Objective: a minimum direct gap of 1.263 eV ± 0.020 eV for Al2Ga6TeSe7 (P3m1), reached by adjusting the pressure. Method: r2SCAN+D3(BJ), run in GPAW. Runs can only be made at the following settings: 0, 2, 4 and 8 GPa.

Starting at 0 GPa, the result is 1.105 eV. Setting 2 GPa was chosen next. The first run, at the end of the available range, had given a value below the target, which leaves only settings on one side. The run with 2 GPa gives 1.208 eV. A straight line through the last two runs reaches the target at about 3.1 GPa. The nearest available setting, 4 GPa, gives 1.301 eV. Between 2 GPa and 4 GPa there is no further setting to try, and the target of 1.263 eV sits between their results without either being close enough. The nearest value is 1.301 eV, from 4 GPa. Interpolation between the two points puts the target at about 3.2 GPa.